Among 14 crystals that contain rubidium, we search for one with a maximum zone-centre phonon frequency without LO shift of 885 cm⁻¹ within 40 cm⁻¹, calculating each candidate separately with MACE-MPA-0 in MACE.

Earlier calculations provide the volume per atom of each candidate, as listed below.

| candidate | volume per atom (Å³) |
|---|---|
| RbLiNb2O6 (R3) | 16.96 |
| RbLiTaNbO6 (R3m) | 13.49 |
| CsRbICl (P4mm) | 49.48 |
| RbYTiO4 (I4mm) | 16.24 |
| RbSrLaTeO6 (F-43m) | 16.01 |
| RbGaSeO (Pmm2) | 23.98 |
| RbVCl3 (P6_3/mmc) | 26.66 |
| CsRbI2 (R-3m) | 55.23 |
| Rb2PbO3 (Cmcm) | 21.31 |
| Rb4AuRhC4 (P-3m1) | 26.67 |
| RbCaHfNbO6 (F-43m) | 13.80 |
| RbGaSiO4 (P6_3) | 16.20 |
| RbGaTe2 (P6_3/mmc) | 32.81 |
| RbKTe3 (Cmc2_1) | 42.70 |

Earlier results for crystals that contain rubidium show that those with a larger volume per atom mostly have a lower maximum zone-centre phonon frequency without LO shift. This was used to guide the choice of the next candidate.

We start with RbGaSeO, which gives a maximum zone-centre phonon frequency without LO shift of 429 cm⁻¹.

Too low, so a crystal with a smaller volume per atom is tried: RbLiTaNbO6, at 13.49 Å³, which gives 870 cm⁻¹.

This crystal meets the target within the tolerance, which ended the search after two runs.